# Locating a chosen electron affinity among films with (010) faces that contain fluorine

This section searches 11 films with (010) faces that contain fluorine for a crystal with an electron affinity of 3.494 eV, to within 0.080 eV. Each candidate in turn is calculated in Quantum ESPRESSO with PBE.

As a starting point, the band gap of each candidate is taken from earlier calculations and shown in the table.

```
candidate	crystal structure	film	band gap (eV)
YF3(010)	Pnma	10.4 Å	7.2
Cs4RbF5(010)	C2/m	4.3 Å	4.4
Ca2ClF3(010)	–	8 Å, Cl at the surface	3.5
Na3Ag2F5(010)	Immm	7.3 Å	1.5
BaCa2F6(010)	Immm	8.7 Å	5.1
Ca2HF3(010)	–	8 Å, H at the surface	3.2
Ca2BrF3(010)	–	8 Å, Br at the surface	2.4
SrMgF4(010)	Cmc2_1	14.7 Å	6.3
LiCoF4(010)	P2_1/c	4.8 Å	0.3
CaF2(010)	–	8 Å, F at the surface	5.7
PbF2(010)	Pnma	7.8 Å	4.4
```

Among films with (010) faces that contain fluorine, a larger band gap has mostly gone together with a smaller electron affinity in earlier results, and the search makes use of this.

Calculated first, Ca2ClF3(010) has an electron affinity of 3.363 eV. Below the target as it is, this result calls for a crystal with a smaller band gap. The choice falls on Ca2HF3(010), with 3.2 eV, which gives 2.177 eV. With Ca2HF3(010), the result departs from the target rather than approaching it. This shows that the band gap is not all that matters, and the search continues. Since the value falls short of the target, the search moves to Na3Ag2F5(010), whose band gap of 1.5 eV is smaller. Its result is 3.549 eV. The crystal sought is therefore this one, found within the tolerance of the target after three runs.